Finding the biaxial strain in the (11-20) plane that gives BP (wurtzite) a chosen minimum direct gap

This search looks for the biaxial strain in the (11-20) plane that gives BP (wurtzite) a minimum direct gap of 2.67 eV, to within 0.04 eV. Each run is an rSCAN calculation in VASP. The possible settings are -3.6, -2.4, -1.2 and 0 %. Values between them were not calculated.

The first run is made at −1.2 %. The result is 2.75 eV. This exceeds the target. A second run is needed to find the direction. At 0 %, the value is 2.93 eV.

The value moved away from the target. So −2.4 %, in the other direction, is tried next. It gives 2.57 eV. The search found no setting within the tolerance. The target of 2.67 eV falls between the results for −2.4 % and −1.2 %. No setting lies between these two. The best result is that for −1.2 %, 2.75 eV. A linear estimate puts the target at about −1.7 %.

The table below lists all runs described above, in the order in which they were made.

| strain (%) | minimum direct gap (eV) |
|---|---|
| −1.2 | 2.75 |
| 0 | 2.93 |
| −2.4 | 2.57 |